Calculations with PBE in VASP 6.6.1 are used to find out which strain along [010] under uniaxial stress brings the uniaxial stress of TiO2 (Pbca) to 5.666 GPa, to within 0.500 GPa. Only a fixed set of settings is available for the runs, namely -3, -1.5, +1.5 and +3 %.

A first run is made at +1.5 %, and it gives 2.701 GPa. The current result is too low. From physics it is known that more stretching needs more tensile stress. Following this, the next run used +3 % and gave 5.540 GPa. This result is close enough to the target of 5.666 GPa, and the search stops after two runs.